We searched for the pressure that brings the minimum optical phonon frequency of Ba2TiSnO6 (Fm-3m) to 125 cm⁻¹ within 1 cm⁻¹, using rigid-ion Morse in LAMMPS. We can run at 0, 2, 4, 6 and 8 GPa and at no other setting.

The first run, at 2 GPa, gives 128 cm⁻¹.

That is too high, and one run does not show which way to go, so a second run follows at 0 GPa. It gives 125 cm⁻¹. That is within tolerance, so no further run is needed. The search took two runs.